Among 16 crystals that contain gallium, which one has a maximum zone-centre phonon frequency without LO shift of 372.99 cm⁻¹, within 20.00 cm⁻¹? To answer this, we calculate the maximum zone-centre phonon frequency without LO shift with MACE-MPA-0 in MACE, one candidate after another.

Earlier calculations give the bulk modulus for every candidate. The following table lists them.

| candidate | structure | bulk modulus (GPa) |
|---|---|---|
| AlGa4As4P | I-4m2 | 72.4 |
| KGa9Co2 | P6/mmm | 58.2 |
| AlGaBP3 | P3m1 | 91.5 |
| GaInCuO4 | Imma | 122.3 |
| Sr3GaO | Pm-3m | 36.7 |
| Lu2ScGaS6 | P-6m2 | 77.0 |
| Zn2Ga3InO8 | R-3m | 158.8 |
| Y2ScGaO6 | R3 | 155.4 |
| GaFe5 | Cmmm | 174.0 |
| YSc3Ga3In2P9 | P31m | 89.9 |
| YAlGaN3 | Cm | 149.1 |
| Li3Ga2Ag3 | P-6m2 | 51.7 |
| Sc4GaN5 | R-3m | 200.3 |
| GaIn2As2P | P3m1 | 58.1 |
| Al4GaAs5 | Imm2 | 80.8 |
| SrEuGa8 | C2/m | 43.0 |

Among crystals that contain gallium, a higher bulk modulus mostly goes with a higher maximum zone-centre phonon frequency without LO shift. We use this to guide the search. The first candidate is SrEuGa8. Its maximum zone-centre phonon frequency without LO shift comes out as 219.15 cm⁻¹. The value is too low. A higher bulk modulus is called for, so AlGaBP3 comes next (91.5 GPa). The result is 547.77 cm⁻¹. A linear estimate from the last two results points to a bulk modulus near 65.7 GPa. The closest candidate left is AlGa4As4P, with 72.4 GPa. Its value is 343.98 cm⁻¹. The last two results define a straight line. It reaches the target at a bulk modulus of about 75.1 GPa. Among those left, Lu2ScGaS6 is closest, at 77.0 GPa, and gives 365.83 cm⁻¹. With this result the target is met. The search ends here.